**Finding the biaxial strain in the (001) plane that gives ZnS (zinc blende) a chosen density**

For ZnS (zinc blende), we search for the biaxial strain in the (001) plane at which the density equals 4.24 g/cm³ within 0.01 g/cm³. All runs use PET-OMAD-S in UPET. The set of possible settings consists of -1, 0, +1 and +2 % and nothing in between.

A first run at 0 % returns 4.21 g/cm³.

The current result is too low. We use the fact that stretching a crystal usually lowers its density and choose -1 % as the next setting. This run gives 4.24 g/cm³.

We accept this result, since it falls within the tolerance around the target 4.24 g/cm³. The search ends after two runs.